Problem: find the pressure for which the lattice parameter a of HfN (rock salt) is 4.4665 Å, within 0.0010 Å. Method: calculations with PBEsol, carried out in ABINIT 10.8.3. We are restricted to runs at 0, 1.5, 3 and 6 GPa.

The search begins with a run at 0 GPa, which gives 4.4970 Å. The value so far is too high. Since pressure usually shortens the lattice parameters, the next setting to try is 3 GPa, which gives 4.4817 Å.

From a straight line through the two latest points, the target should be near 6.0 GPa. At 6 GPa, the nearest possible setting, we get 4.4671 Å. The search is therefore complete after three runs, with the result within the tolerance.